Among 8 films with (11-20) faces, we are looking for one whose ionisation energy is 5.685 eV, to within 0.080 eV. Each candidate is calculated in turn with PBE+D3(BJ) in GPAW 26.7.0. For the geometry, we relied on structures that had already been relaxed with LDA. Here are the values of band gap for the candidates, known from earlier calculations.

```
candidate        crystal structure             film  band gap (eV)
RbLiO(11-20)              P6_3/mmc            3.4 Å          0.724
SiGeSn2(11-20)                 R3m  6.3 Å, H-capped          1.230
ZnCdSe2(11-20)                 R3m            8.1 Å          1.690
AlInAsP(11-20)                 R3m            8.1 Å          1.296
GaInAsP(11-20)                 R3m            8.1 Å          1.208
GaInBiAs(11-20)               P3m1            8.7 Å          0.783
GaAlP2(11-20)                 P3m1            7.6 Å          1.896
SrAgAs(11-20)             P6_3/mmc            8.9 Å          0.284
```

Earlier results show that, for films with (11-20) faces, the ionisation energy is mostly higher where the band gap is larger. This is the rule we use to pick candidates.

1. We begin with GaInAsP(11-20), which gives 5.101 eV.
2. We are too low, which points to a crystal with a larger band gap. With 1.296 eV, AlInAsP(11-20) fits, and it gives 5.344 eV.
3. The value lies below the target, so we turn to ZnCdSe2(11-20), whose band gap of 1.690 eV is larger. It comes out at 5.650 eV.

So this crystal is the one we were searching for, and we can stop here.